# Screening crystals of space group P-4m2 for estimated Vickers hardness

The search looks among 13 crystals of space group P-4m2 for one with an estimated Vickers hardness of 4.91 GPa, within 0.20 GPa. Candidates are calculated one by one with PBEsol in VASP 6.6.1.

For each candidate, the bulk modulus is known from earlier calculations:

| candidate | bulk modulus (GPa) |
|---|---|
| Al3InAs2N2 | 110 |
| Ga3InN4 | 172 |
| Ga2SbP | 65 |
| Al3BSb4 | 61 |
| Ga3InP4 | 80 |
| Ga3InSb4 | 49 |
| Al2PN | 125 |
| AlInP2 | 76 |
| Ga3InAs4 | 63 |
| AlIn5P6 | 70 |
| GaAlSb2 | 53 |
| SiGe3 | 74 |
| Al3GaSb4 | 53 |

Among crystals of space group P-4m2, a higher bulk modulus has mostly gone with a higher estimated Vickers hardness in earlier results. The search uses this to pick the next candidate.

A first calculation for AlInP2 yields 5.75 GPa. The result exceeds the target. Ga2SbP, whose bulk modulus is lower at 65 GPa, follows and gives 5.87 GPa. Ga2SbP goes against the rule of thumb and moves away from the target. Other factors than the bulk modulus play a part, and the search goes on. With the value too high, the next candidate is GaAlSb2, with a lower bulk modulus (53 GPa). It yields 4.53 GPa. The target lies above this value, so Al3BSb4, at a higher bulk modulus of 61 GPa, is calculated next: 4.95 GPa. This is the crystal sought. The search took four runs.